Goal: find the share of Bi replaced by Sb at which the volume per atom of LiInBi8Te14 (P2/m) reaches 30.7 Å³, within 0.1 Å³. We run PBE+D3(BJ) calculations in VASP 6.6.1. We can run the calculations only at 0, 12.5, 50 and 87.5 %.

We start at 50 % and get 31.4 Å³.

Above target, direction unknown. Second run at 87.5 %: 30.7 Å³. That lies close enough to 30.7 Å³, and the search ends after two runs.